Among 11 crystals of two elements, one with an elastic constant C11 of 140.52 GPa, within 10.00 GPa, is sought. Candidates are calculated one at a time with PET-OMat-S in UPET 0.3.1.

For each candidate, the volume per atom is known from earlier calculations:

| candidate | structure | volume per atom (Å³) |
|---|---|---|
| YTe | rock salt | 29.315 |
| FeCo3 | P-3m1 | 11.044 |
| TlSe | I4/mcm | 30.388 |
| Si7Ge3 | I-4m2 | 21.317 |
| AlAg7 | Fm-3m | 17.480 |
| Co2Ni | I4/mcm | 11.457 |
| CuIr | R-3m | 13.445 |
| Cr3Sn | P6_3/mmc | 14.165 |
| Sc7V | P-6m2 | 23.177 |
| CaPt2 | cubic Laves | 19.071 |
| Ta3Mo2 | I4/mmm | 17.106 |

Among crystals of two elements, a larger volume per atom mostly goes with lower values of elastic constant C11, according to earlier results. The search uses this. First comes Ta3Mo2, which gives 328.41 GPa. The value is too high, so YTe is tried next for its larger volume per atom of 29.315 Å³. It gives 144.75 GPa. This is the crystal that was looked for, and the search ends.